## Locating the pressure at which Ga3In2As3P2 (Imm2) attains a target minimum direct gap

At which pressure does the minimum direct gap of Ga3In2As3P2 (Imm2) come to 0.39 eV, within 0.01 eV? This question is addressed by LDA calculations performed with CP2K. The search is restricted to the discrete settings 0, 1, 2 and 4 GPa.

The search begins at 1 GPa, where the value is 0.32 eV.

This falls short of the target, and a single run does not indicate the direction of change, so a second run is performed at 2 GPa, giving 0.39 eV. Agreement with 0.39 eV is thus achieved within the tolerance, concluding the search after two runs.